**Tuning the density of MnFe2Ni2Pd (Cm) by biaxial strain in the (001) plane**

At which biaxial strain in the (001) plane does the density of MnFe2Ni2Pd (Cm) come to 8.54 g/cm³, within 0.01 g/cm³? We answer this with SevenNet-l3i5 calculations in SevenNet 0.13.0. Calculations are available only at -1.2, 0, +1.2 and +2.4 %.

Starting at 0 %, we obtain 8.61 g/cm³. It is known that stretching a crystal usually lowers its density. As the result was too high, the search moved to +1.2 % and obtained 8.53 g/cm³. The result meets the target of 8.54 g/cm³ within the tolerance, ending the search after two runs.